In this exercise we look among 12 films with (11-20) faces for one with a surface energy of 1.728 J/m², within 0.070 J/m². The surface energy is calculated for one candidate at a time with MACE-MPA-0+D3(BJ) in MACE.

Earlier calculations already give the mean nearest-neighbour distance for each candidate, as listed in the following table.

```
candidate,crystal structure,film,mean nearest-neighbour distance (Å)
MgHgO2(11-20),P3m1,6.7 Å,2.0094
MgCdSe2(11-20),R3m,8.5 Å,2.5547
ScInN2(11-20),P3m1,5.3 Å,2.0455
Mg3ZnO4(11-20),R-3m,7.5 Å,2.0523
ZnCdO2(11-20),P3m1,3.4 Å,1.9582
MgCdTe2(11-20),P3m1,4.6 Å,2.7517
In4AsP3(11-20),R3m,8.4 Å,2.5384
MgHgTeSe(11-20),R3m,6.7 Å,2.6424
GaInN2(11-20),R-3m,7.8 Å,2.1068
HgCdSe2(11-20),P3m1,6.6 Å,2.6286
InCuO2(11-20),R-3m,8.4 Å,1.9185
YScAl2N4(11-20),R-3m,6.2 Å,1.9378
```

The choice of candidates is guided by earlier results for films with (11-20) faces, in which a larger mean nearest-neighbour distance mostly comes with a lower surface energy. We start with In4AsP3(11-20), whose surface energy comes out as 0.720 J/m². Since we are below the target, the next candidate should have a smaller mean nearest-neighbour distance. We choose GaInN2(11-20), whose mean nearest-neighbour distance is 2.1068 Å, and get 1.781 J/m². The search among the crystals is complete, since this one meets the target of 1.728 J/m².